At which strain along [110] under uniaxial stress does the mean nearest-neighbour distance of Ti2AlGa (P4/mmm) reach 2.7807 Å, to within 0.0020 Å? We answer this with PBE calculations in Quantum ESPRESSO. Only the settings 0, +1.5, +3 and +4.5 % are available for runs.

Starting at 0 %, we get 2.8103 Å. Starting from an extreme setting gave a value that is too high. That leaves settings on one side only, and the next run, with +1.5 %, gives 2.8039 Å. The step helped but did not go far enough. At +4.5 %, further along, the result is 2.7801 Å. This result is close enough to 2.7807 Å, so we stop here. If we interpolate between the runs, 2.7807 Å itself corresponds to about +4.42 %.

The following table gives each of these runs in turn, from first to last.

```
strain (%)  mean nearest-neighbour distance (Å)
0                                        2.8103
1.5                                      2.8039
4.5                                      2.7801
```